At which biaxial strain in the plane normal to [111] would the minimum direct gap of BAs (zinc blende) come to 3.41 eV, within 0.01 eV? This was determined by r2SCAN calculations in the unnamed code. Calculations could be carried out only at -2.5, -2.08, -1.67, -1.25, -0.83, -0.42 and 0 %.

A first calculation was made at 0 %. The result was 3.44 eV.

A value that was too high came from the first run, which had used the setting at the end of the range. The search therefore continued with -0.42 % on the only side left, and this run gave 3.37 eV. The search ended without a setting that met the tolerance. The target of 3.41 eV lay between the results for the neighbouring settings -0.42 % and 0 %, but neither was close enough. The closer of the two was 0 %, with 3.44 eV. A straight line between the two results reached the target at about -0.18 %.